Using PBEsol in VASP, we determine at which share of Ir replaced by Cu the volume per atom of Ir (fcc) comes to 14.115 Å³, within 0.100 Å³. Calculations are available only at the following settings: 0, 25, 50, 75 and 100 %.

The first run, at 100 %, gives 11.357 Å³. Run one used an extreme setting and fell short of the target. With only one direction left to try, 50 % came next and gave 12.918 Å³. A straight line through the last two runs reaches the target at about 12 %. The nearest available setting is 0 %, which gives 14.080 Å³. This is close enough to 14.115 Å³ to stop, after three runs in total.